# A target maximum atomic spin moment among crystals that contain germanium

Goal: find, among 16 crystals that contain germanium, a crystal whose maximum atomic spin moment is 6.922 μB within 0.300 μB. Calculations use PBE in VASP, one candidate at a time. Previous calculations give these mean nearest-neighbour distances for the candidates.

| candidate | structure | mean nearest-neighbour distance (Å) |
|---|---|---|
| LaMnCuGe2 | I-4m2 | 2.6545 |
| V3Ge2Sn2C3 | P3m1 | 2.1165 |
| TiCoGe2 | P4/mmm | 2.5829 |
| Co3Ni3RuGe | R3 | 2.4004 |
| Mn2CoCuGeSn | P3m1 | 2.5332 |
| MnGeSe3 | R3c | 2.5325 |
| ZnFe6Ge | P2/m | 2.4694 |
| Mn6AlGe | P4/mmm | 2.5290 |
| Ti2VGeO8 | Cmm2 | 1.9308 |
| Fe9Pt2Ge | Cmmm | 2.5761 |
| EuPd2Ge2 | P4/nmm | 2.6826 |
| Hf4Ni7Ge6 | Im-3m | 2.5430 |
| VGeO4 | Cmmm | 1.9158 |
| Co3RuSi3Ge | R3 | 2.3470 |
| Gd3AlGe | Pm-3m | 2.9544 |
| Fe6SiGe | P4/mmm | 2.5286 |

Within crystals that contain germanium, earlier results mostly pair a larger mean nearest-neighbour distance with a larger maximum atomic spin moment. The selection follows this.

First candidate: Fe9Pt2Ge, with a maximum atomic spin moment of 2.652 μB. Below target, so the next pick is Gd3AlGe, whose mean nearest-neighbour distance, 2.9544 Å, is larger. Result: 6.817 μB. Found it. This crystal meets the tolerance after two runs.